TiO2 (rutile): finding the right share of Ti replaced by Hf for a target lattice parameter a

So for TiO2 (rutile), we're looking for the share of Ti replaced by Hf where the lattice parameter a comes out at 4.810 Å, within 0.010 Å. The runs are SevenNet-l3i5, done in SevenNet. We can't pick any setting we like. We can run at 0, 25, 50, 75 and 100 %, and only there.

Let's begin at 0 %. We get 4.650 Å. The first run used the extreme setting. Its value came out too low. That leaves one direction. We try 25 % and get 4.702 Å. Draw a straight line through the last two runs. It hits the target at about 77 %. The nearest setting we can use is 75 %. There we get 4.809 Å. That is inside the tolerance. We end the search after three runs.

Here is the full list of runs, in the order they were done.

```
share replaced (%)  a (Å)
0                   4.650
25                  4.702
75                  4.809
```